Finding the biaxial strain in the (001) plane that sets the density of LuYV2O8 (I-4m2)

At which biaxial strain in the (001) plane does the density of LuYV2O8 (I-4m2) reach 5.12 g/cm³, within 0.01 g/cm³? We answer this with PBE calculations in Quantum ESPRESSO 7.5. Calculations exist for 0, +1, +2 and +3 % and for no other settings.

Starting at 0 % yields 5.19 g/cm³. So far the result is too high. We know that stretching a crystal usually lowers its density. This points to +2 %, which gives 5.04 g/cm³.

A straight line through the last two points gives about +0.9 %. The nearest available setting is +1 %. It yields 5.12 g/cm³. The value is close enough. The search ends after three runs.